### Choosing the pressure at which WMoS4 (P-6m2) attains a required band gap

We want the pressure at which WMoS4 (P-6m2) has a band gap of 1.32 eV, within 0.01 eV. To find it, runs are made with HSE06 in VASP. The crystal structures had been relaxed beforehand with another method, PBE+D3(BJ). A run may be requested at 0, 0.5, 1 and 1.5 GPa, but not at any other setting.

The search starts at 1 GPa. The result there is 1.28 eV.

That is too low, and one run does not show which way to go, so a second run is made at 1.5 GPa. It gives 1.24 eV.

Drawing a straight line through the last two results, we expect the target at about 0.50 GPa. The nearest setting we can use is 0.5 GPa. It gives 1.32 eV.

That is close enough to the target to count, and the search ends here.

The table below lists every run described above, in the order in which it was carried out.

| pressure (GPa) | band gap (eV) |
|---|---|
| 1 | 1.28 |
| 1.5 | 1.24 |
| 0.5 | 1.32 |